Re3Te2Se2Br (single layer): adjusting biaxial strain in its plane to reach a required band gap

We seek the biaxial strain in its plane for which the calculated band gap of Re3Te2Se2Br (single layer) equals 1.552 eV within 0.008 eV. All runs use HSE06@PBE in GPAW. The structures were not relaxed with the method used here but were obtained earlier with PBE. The setting can take only the values 0, +0.5, +1 and +1.5 %, and each run uses one of these.

The search starts at +1.5 %. The result there is 1.665 eV. An extreme setting was used first, and the value it produced is above the target. Because no setting lies further out, the search proceeds inward to +0.5 %, which gives 1.556 eV. This agrees with the target of 1.552 eV to within the tolerance, which ends the search after two runs.